The target is a formation energy of -1.867 eV/atom, with a tolerance of 0.030 eV/atom. There are 10 crystals that contain fluorine to choose from. We calculate them one at a time, with rev-vdW-DF2 in VASP.

Here is a table of the volume per atom for all candidates. The values come from earlier calculations.

```
candidate  structure  volume per atom (Å³)
Li2Ni3F8        R-3m                11.322
Ge2OF2          C2/m                16.234
GeF2        fluorite                13.845
SiSnSe2F2     Pmn2_1                22.556
Co3Ag2F8        R-3m                14.155
SnF4          I4/mmm                13.363
CdSiAsF         P3m1                20.493
Pb2OF2          C2/m                20.404
GeF2          rutile                15.840
Sn2OF2          C2/m                18.669
```

Earlier results for crystals that contain fluorine show a trend. Those with a larger volume per atom mostly have a higher formation energy. We use this to guide our choice. First we calculate GeF2 (rutile). The result is -2.043 eV/atom. The result is below what we want. We turn to Ge2OF2, which has a larger volume per atom of 16.234 Å³. Its calculation gives -1.855 eV/atom. This is the crystal we were looking for. The search stops here.